For Mn3Co2Ni7 (Pmmm), the pressure is sought at which its volume per atom comes to 10.82 Å³, within 0.03 Å³, by means of MEAM calculations performed with LAMMPS 22 Jul 2025. Calculations are available only at 0, 4, 8 and 12 GPa, so the answer can be given only in terms of these settings.

Starting at 0 GPa, the first run returns 11.28 Å³. It is established that pressure lowers the volume per atom. As the value found up to this point is too high, the search continued at 8 GPa, where the calculation gave 10.83 Å³. The result is thus within the tolerance, which concludes the search after two runs.